Here we search among 12 crystals of space group R3 for a crystal with a band gap of 4.500 eV, give or take 0.200 eV. Each candidate is calculated separately with LDA in Quantum ESPRESSO 7.5. The geometry of each crystal was taken from a previous relaxation, which used PBE as its method. For each candidate the mean atomic mass is known in advance, as the following table shows.

```
candidate    mean atomic mass (u)
NiAuSn2                       123
Na3TaH6O7                      22
Na3PH6O7                       13
CoCuGe2O6                      36
Na3VH6O7                       14
Co4Si3Ge                       49
Sc3AlGa4S12                    41
Li2NbPS6                       33
MgCdSn2O6                      47
AlIn3O6                        47
Na3NbH6O7                      16
ScAlGa2S6                      40
```

We can let earlier results guide the search. Among crystals of space group R3, those with a higher mean atomic mass have mostly shown a smaller band gap.

To get started, we calculate NiAuSn2 and obtain 0.000 eV.

That falls short of the target, so we move to a lower mean atomic mass and calculate MgCdSn2O6 (47 u). The result is 1.541 eV.

To bring the value up toward the target, we pick a crystal with a lower mean atomic mass, namely Na3PH6O7 with 13 u. It yields 4.362 eV.

We have found a suitable crystal: Na3PH6O7, with 4.362 eV, after three runs in total.